Selection from crystals that contain aluminium for a given effective hole mass

Looking among 12 crystals that contain aluminium for an effective hole mass of 0.373 mₑ within 0.060 mₑ. Effective hole mass is calculated for one candidate at a time, with PBEsol+D3(BJ) in GPAW. Before these runs, each structure was relaxed with PBEsol. The band gap of each candidate is known from earlier calculations.

| candidate | band gap (eV) |
|---|---|
| AlGa2InO6 (R3) | 2.66 |
| AlGa2As3 (P3m1) | 0.66 |
| Al2InSb3 (P3m1) | 0.66 |
| AlGa3O6 (Cm) | 2.66 |
| Al3SbAs2 (P3m1) | 0.66 |
| Al4In6SbAs8P (P1) | 0.41 |
| AlGa2InS6 (R3) | 1.04 |
| Al3SbAsP (Imm2) | 1.01 |
| AlGa2AsP2 (Imm2) | 1.38 |
| AlInAsP (Pmm2) | 1.05 |
| Al6GaBN8 (Pm) | 3.78 |
| Al2InAs3 (P3m1) | 0.80 |

The choice is guided by earlier results for crystals that contain aluminium: where the band gap is larger, the effective hole mass is mostly larger.

Run 1 is AlGa3O6, with effective hole mass at 3.189 mₑ.

To bring the result down, Al4In6SbAs8P was tried, having a smaller band gap of 0.41 eV. It gives 0.092 mₑ.

The result is too low, so Al2InAs3 follows, its band gap larger at 0.80 eV. Result 0.157 mₑ.

That is too low, so the next candidate has a larger band gap: AlGa2InS6, with 1.04 eV. It gives 0.602 mₑ.

By a straight line through the last two points, the target lies near 0.92 eV in band gap. Al3SbAsP (1.01 eV) is nearest and gives 0.240 mₑ.

The search ended without a match after five runs. From the results so far and the search rule, the wanted crystal should have a band gap between 1.01 eV and 1.04 eV, but no untried candidate falls in that range. The closest result was that of Al3SbAsP, at 0.240 mₑ.